# Tuning the band gap of ZnO (zinc blende) through the share of Zn replaced by Mg

We search for the share of Zn replaced by Mg that gives ZnO (zinc blende) a band gap of 2.662 eV within 0.100 eV. The band gap is calculated with PBEsol in the unnamed code. Only the settings 0, 25, 50, 75 and 100 % are available for calculation.

The first run, at 25 %, gives 1.258 eV.

Too low a value results. A second run at 50 % is made to find the direction and gives 1.889 eV.

A straight line through the last two runs reaches the target at about 81 %. The nearest available setting is 75 %, which gives 2.652 eV.

With 2.652 eV, the run at 75 % meets the target of 2.662 eV. The search used three runs.